Which strain along [010] under uniaxial stress yields a band gap of 4.966 eV (within 0.006 eV) for HfSnO4 (Cmmm)? We answer with PBE0@PBE calculations in GPAW. Before these calculations, PBEsol relaxes the crystal structures. Only -2, -1, 0, +1 and +2 % are available as settings for the runs.

We start at 0 % and obtain 4.918 eV. That is too low, and one run does not show which way to go, so we try +1 %. It gives 4.887 eV.

A straight line through the last two runs reaches the target at about -1.5 %. The nearest available setting, -2 %, gives 4.967 eV. With this run the target 4.966 eV is met within the tolerance. The search is complete after three runs.